# Screening films that contain calcium for a chosen work function

We now ask which of 12 films that contain calcium has a work function of 3.539 eV, within 0.050 eV, calculating the work function for one candidate at a time with PBEsol in Quantum ESPRESSO.

Before starting, we list the mean nearest-neighbour distance of each candidate, which is known from earlier calculations.

\begin{tabular}{lrrr}
\hline
candidate & crystal structure & film & mean nearest-neighbour distance (Å) \\
\hline
Sr2Ca3Si5(100) & – & 11 Å, Sr at the surface & 2.7252 \\
CaCo2As2(101) & – & 11 Å, As at the surface & 2.3838 \\
CaBi2(001) & Cmcm & 9.0 Å & 3.1158 \\
CaMnSn(100) & P4/nmm & 8.9 Å & 2.7663 \\
CaCoNiP2(100) & I-4m2 & 7.7 Å & 2.3051 \\
CaSi(001) & Cmcm & 5.8 Å & 2.7205 \\
Ca2MgSi2Pb(010) & – & 9 Å, Pb at the surface & 2.8175 \\
Ca2Au2Pb(100) & P4/mbm & 7.9 Å & 2.9360 \\
Ca6Mg4N5(11-20) & – & 9 Å, Mg at the surface & 2.1444 \\
CaAl2Si2(11-20) & P-3m1 & 6.2 Å & 2.5739 \\
Ba2Ca5(100) & C2/m & 6.6 Å & 3.7821 \\
Ca3Hg2(100) & P4/mbm & 16.7 Å & 3.1418 \\
\hline
\end{tabular}

Among films that contain calcium, a larger mean nearest-neighbour distance has mostly gone together with a smaller work function in earlier results. We use this trend to decide which candidate to try next.

The search opens with CaCoNiP2(100), whose calculated work function is 3.980 eV. As the last result is too high, we pick CaSi(001), whose mean nearest-neighbour distance of 2.7205 Å is larger, and find 3.517 eV. That falls within the tolerance, so the search ends here with this crystal after two runs.